# Lattice parameter a of CoPt2RuSi4 (Pm) as a function of pressure, and where it meets the target

Using MACE-MPA-0 in MACE, I looked for the pressure that brings the lattice parameter a of CoPt2RuSi4 (Pm) to 5.4596 Å, to within 0.0020 Å. I should say that runs are possible at 0, 1.5, 3, 4.5 and 6 GPa and at nothing in between.

The first run, at 6 GPa, gave 5.4286 Å. The value so far is too low. Since pressure usually shortens the lattice parameters, the next setting belongs on the side that corrects this, so I tried 3 GPa, which gives 5.4490 Å.

Going by a straight line through the last two points, the target should be reached near 1.4 GPa. The nearest available setting, 1.5 GPa, gave 5.4597 Å. With 5.4597 Å at 1.5 GPa, the target is met. In all, this took three runs.